### Te5Se7 (P1): matching a target density through the biaxial strain in the (001) plane

In this example we wanted to know at which biaxial strain in the (001) plane the density of Te5Se7 (P1) reached 6.030 g/cm³, within 0.007 g/cm³. We answered this with PBEsol calculations in GPAW. We restricted ourselves to -2, -1, 0, +1 and +2 %, because no calculations could be carried out at any other setting.

We began with a run at 0 %, which gave 6.075 g/cm³. At this point the value was too high. We knew that stretching a crystal usually lowers its density, so we chose +2 % as the next setting, on the side that this pointed to. It gave 5.990 g/cm³. From the last two points, a straight line gave about +1.1 % for the target. The nearest available setting was +1 %. It gave 6.034 g/cm³. Since this was close enough to the target of 6.030 g/cm³, no further runs were needed.